Target: an ionisation energy of 7.265 eV, give or take 0.100 eV. Candidates: 9 films that contain silicon. Method: PBE in CP2K, one crystal per run. Before these calculations, the structures had been relaxed with PBEsol. Known band gaps of the candidates, from earlier calculations:

```
candidate       crystal structure             film  band gap (eV)
Ge2SiN4(010)               P2_1/m            4.6 Å           0.50
SiSn(11-20)                  P3m1  8.5 Å, H-capped           1.35
TiSiC2(10-10)              P6_3mc            8.4 Å           0.65
Zn2SiO4(010)                 Pbam            9.4 Å           2.07
ZrSiC2(11-20)              P6_3mc            6.7 Å           0.83
SiS2(110)                   I-42d            7.8 Å           2.32
LaTaSi2O8(100)              I-4m2            6.9 Å           3.19
Y2Si3N4O3(100)            P-42_1m           11.4 Å           1.64
In2Si2O7(110)                C2/m           10.4 Å           2.36
```

The choice is guided by earlier results for films that contain silicon, in which a larger band gap mostly meant a higher ionisation energy.

1. The first run, for SiS2(110), gives 6.706 eV.
2. Since that is too low, we pick a crystal with a larger band gap, namely In2Si2O7(110) at 2.36 eV. It gives 7.274 eV.

So this is the crystal we were looking for.